## A target band gap among crystals of four elements

This search covers 16 crystals of four elements. The goal is a band gap of 3.7 eV, within 0.2 eV. Each candidate is calculated in turn with G0W0@r2SCAN in VASP 6.6.1. The input structures had been relaxed with r2SCAN.

The mean atomic mass is already known for each candidate. It is listed below.

| candidate | structure | mean atomic mass (u) |
|---|---|---|
| Ba2ZrSnO6 | Fm-3m | 58 |
| CdHgSeS | Pmm2 | 106 |
| ScGaAg2S4 | I-42m | 57 |
| BeCu2GeSe4 | I-4 | 66 |
| Li4SiGeS6 | P1 | 27 |
| Ga4SiGeSe2 | I-4 | 67 |
| Sc2GaIn2N5 | R3m | 46 |
| Sr3HfSnO7 | I4mm | 56 |
| AgHgSI | Pmma | 117 |
| Ba2ZrHfO6 | Fm-3m | 64 |
| Ga5SbAsP3 | R3m | 64 |
| KInP2S7 | C2 | 40 |
| AlGaAg2S4 | I-42m | 55 |
| Ba2ZrTiO6 | P4/mmm | 51 |
| Ca2AlAgS4 | I-42m | 43 |
| Li2TaNbO6 | R3 | 38 |

The choice of candidate relies on earlier results for crystals of four elements. In those results, the band gap is mostly smaller where the mean atomic mass is higher. The search starts with Sc2GaIn2N5. The result is 2.0 eV. This lies below the target. Next is Li2TaNbO6, whose mean atomic mass is lower, at 38 u. Its result is 5.3 eV. The last two results, joined by a straight line, suggest a mean atomic mass of about 42 u. Ca2AlAgS4 is nearest among those left, at 43 u. It gives 3.5 eV. This crystal reaches 3.7 eV within the tolerance. The search stops here.